At what biaxial strain in the (0001) plane does the band gap of K5AuAsP (P6_3mc) reach 1.257 eV, to within 0.004 eV? This question is addressed here by calculations with HSE06@PBE in GPAW. The structures used here are those obtained from a previous relaxation with LDA. The set of settings at which calculations were possible is limited to -1.2, 0, +1.2 and +2.4 %.

A first run is made at 0 %, giving 1.315 eV.

This value is too high. Since a single run does not indicate in which direction to proceed, a second calculation is made at +2.4 %, which yields 1.256 eV. This value meets the target of 1.257 eV within the tolerance, so no further runs are required.